Which of 10 crystals of space group I-4m2 has a bulk modulus of 275.89 GPa, within 8.00 GPa? We calculate the bulk modulus candidate by candidate with SevenNet-l3i5 in SevenNet.

Earlier calculations give the volume per atom for every candidate, as the following table shows.

```
candidate   volume per atom (Å³)
BaSrCu4O4                 16.105
Co2PtIr                   13.038
GdFeCoGe2                 16.219
Hf2NbMoN4                 11.336
CoCuPt2                   13.660
ZrHfSiGeO8                11.590
Si3Ge5Sn2                 24.588
BaCuRuAs2                 21.150
LaTaSiGeO8                12.613
GdNiRuSi2                 16.132
```

Among crystals of space group I-4m2, a larger volume per atom has mostly gone together with a lower bulk modulus in earlier results, and the search makes use of this.

We begin with LaTaSiGeO8 and find 151.48 GPa. Since the result is too low, we go to a smaller volume per atom: Hf2NbMoN4, at 11.336 Å³, gives 281.20 GPa. The result lies within the tolerance. We take this crystal as the answer and end the search.